Among 12 crystals with the bcc structure, I'm looking for one whose Drude plasma energy comes to 8.520 eV, within 0.300 eV. Method: PBEsol in the unnamed plane-wave code, one candidate per run.

The table lists the Fermi velocity of each candidate, known from previous calculations.

```
candidate,mean Fermi velocity (×10⁵ m/s)
Zr,4.222
Hf,4.106
Lu,2.939
Rb,7.289
Rh,3.274
Y,2.732
Ca,3.023
Ag,13.735
Sr,2.881
Re,7.701
Sn,14.936
Li,8.367
```

The choice leans on earlier results for crystals with the bcc structure, where a higher Fermi velocity has mostly meant a higher Drude plasma energy.

First candidate: Lu. Its Drude plasma energy comes out at 4.738 eV.

That's too low, so next is a crystal with a higher Fermi velocity: Li, at 8.367 ×10⁵ m/s. It gives 6.710 eV.

The last two results, joined by a straight line, point to a Fermi velocity of about 13.349 ×10⁵ m/s. Among the candidates left, Ag is nearest, with 13.735 ×10⁵ m/s, and gives 9.264 eV.

Nothing found after three runs. The goal was 8.520 eV, and the results point to a Fermi velocity somewhere between 8.367 ×10⁵ m/s and 13.735 ×10⁵ m/s. No candidate left to try sits in that range. The nearest value came from Ag, with 9.264 eV.